**Screening of crystals that contain sulfur for a given shear modulus**

The aim was to find which of 13 crystals that contain sulfur has a shear modulus of 17.1 GPa, within 0.8 GPa. Candidates were calculated one after another using PET-OMat-S+D3(BJ) in UPET 0.3.1.

Earlier calculations provide the volume per atom for every candidate. These values are given in the following table.

```
candidate          volume per atom (Å³)
Mg6Te2Se3S (P3m1)                 27.41
GaInS2 (P-3m1)                    23.88
Sn4Se7S (Cm)                      25.40
Sn2Se3S (Cm)                      25.06
FeSeS (P2_12_12)                  14.68
W3MoTe2SeS5 (Pm)                  19.80
Cd4Te2SeS (R3m)                   30.65
W3MoTe3Se4S (Pm)                  21.37
AlGa2InS6 (R3)                    18.76
K4SeS (P4/mmm)                    34.83
Al8Se5S3 (Pm)                     23.45
InPS4 (I-4)                       23.59
Cd4Te2SeS (P-42m)                 30.65
```

In earlier results for crystals that contain sulfur, crystals whose volume per atom is larger mostly have a lower shear modulus. We rely on this trend when selecting candidates.

1. For the first candidate, AlGa2InS6, the shear modulus came out as 29.7 GPa.
2. To lower the result, the next candidate needed a larger volume per atom. W3MoTe3Se4S, with 21.37 Å³, gave 32.8 GPa.
3. With W3MoTe3Se4S, the result moved away from the target. This shows that the volume per atom is not the whole story. With the result above the target, we turned to GaInS2, whose volume per atom of 23.88 Å³ is larger. It yielded 18.8 GPa.
4. The last result exceeded the target. We therefore moved to a larger volume per atom and calculated Sn2Se3S (25.06 Å³), obtaining 19.0 GPa.
5. Contrary to the rule of thumb, Sn2Se3S moved the result away from the target. Factors other than the volume per atom must also play a part. Since the value was above the target, we chose a crystal with a larger volume per atom. The choice was Sn4Se7S, at 25.40 Å³, which gave 17.9 GPa.

It is therefore the crystal that was looked for. The search required five runs.